The aim is a lattice parameter a of 4.167 Å for CdAu3 (Cu3Au type), with a tolerance of 0.006 Å. The required pressure is located by a series of PBE calculations in GPAW 26.7.0. The settings considered here are restricted to 0, 3, 6 and 12 GPa.

Starting at 0 GPa, the calculation gives 4.210 Å. It is known that pressure usually shortens the lattice parameters. With the current value too high, the calculation was therefore repeated at 6 GPa, which yielded 4.148 Å.

From a straight line through the two most recent results, the target is expected at about 4.2 GPa. The run is made at 3 GPa, the nearest available setting, and gives 4.177 Å. Between the neighbouring settings 3 GPa and 6 GPa, the computed values pass the target of 4.167 Å, but neither is within the tolerance. The smallest deviation is found for 3 GPa, at 4.177 Å. Interpolating linearly between the two gives an estimate of about 4.0 GPa for the target.